The target is a maximum zone-centre phonon frequency without LO shift of 460.53 cm⁻¹ for Si3Ge5 (Pmm2), within 2.00 cm⁻¹. The setting to vary is the biaxial strain in the (100) plane. Each run uses PBEsol in GPAW. The search is limited to the settings -1.5, -0.75, 0, +0.75 and +1.5 %.

A run at −0.75 % comes first. It returns 470.57 cm⁻¹. Too high. A single run cannot show the direction. The next run is at −1.5 %. It yields 479.23 cm⁻¹. From the last two runs, a straight line gives about +0.12 %. We take 0 %, the nearest setting. It returns 461.39 cm⁻¹. The target of 460.53 cm⁻¹ is met within the tolerance. The search stops here.

Below is the complete list of runs, in the order in which they were done.

```
strain (%)  max. phonon at Γ, no LO shift (cm⁻¹)
−0.75                                     470.57
−1.5                                      479.23
0                                         461.39
```